Finding the share of Si replaced by Ge that gives SiO2 (P6_322) the wanted band gap

Let's find which share of Si replaced by Ge brings the band gap of SiO2 (P6_322) to 4.5 eV, within 0.1 eV. The calculations use PBE in the unnamed code. The set of possible runs is limited to 0, 25, 50, 75 and 100 %.

The first run, at 100 %, gives 3.1 eV.

So the opening run was at the edge of the range, and it gave too low a value. There is no room to go further out, which means every remaining candidate is on one side. We take 50 % next and get 4.2 eV.

A straight line through the last two results hits the target at roughly 36 %. The nearest setting to that is 25 %, which gives 4.5 eV.

That is within the tolerance, so the search ends here, after three runs.